The goal is a density of 1.51 g/cm³, within 0.10 g/cm³. There are 10 crystals that contain chlorine to choose from, and each is calculated with PBEsol in VASP only when needed.

Below, the known mean atomic mass of each candidate is listed:

```
candidate         mean atomic mass (u)
HCl (Imm2)                          18
CaPtCl6 (Fm-3m)                     56
CaSnCl6 (R-3m)                      46
AgCl (rock salt)                    72
YCl (R-3m)                          62
Mg2NCl (P-3m1)                      25
InGeCl5 (P1)                        52
InCl (Cmcm)                         75
Cs3ScCl6 (Fm-3m)                    66
BAsCl6 (P4/mmm)                     37
```

To pick the next candidate, we use a trend seen in earlier results for crystals that contain chlorine: a higher mean atomic mass mostly comes with a higher density.

1. We start with InGeCl5. Its density comes out as 3.03 g/cm³.
2. Too high. A lower mean atomic mass is needed, so BAsCl6 (37 u) is next, giving 2.96 g/cm³.
3. That is too high, so the next candidate should have a lower mean atomic mass: HCl, with 18 u. It gives 1.49 g/cm³.

The search among the candidates therefore ends with this crystal, whose result lies within the tolerance.